GaB2PN2 (Cm): which pressure gives a lattice parameter c of 7.168 Å, to within 0.060 Å? Calculations with rev-vdW-DF2 in VASP should answer this. We are restricted to 0, 5, 10 and 15 GPa. Any other setting cannot be run.

Run 1, at 0 GPa, gives 8.415 Å. As the value is too high and pressure usually shortens the lattice parameters, the search moves to 5 GPa. This gives 7.649 Å.

The last two runs, joined by a straight line, meet the target at roughly 8.1 GPa. Using 10 GPa, the nearest available, gives 7.344 Å. Drawing a straight line through the last two points puts the target near 12.9 GPa. The closest setting on offer is 15 GPa. Result: 7.158 Å. The run at 15 GPa, with 7.158 Å, is close enough to 7.168 Å. Total: four runs.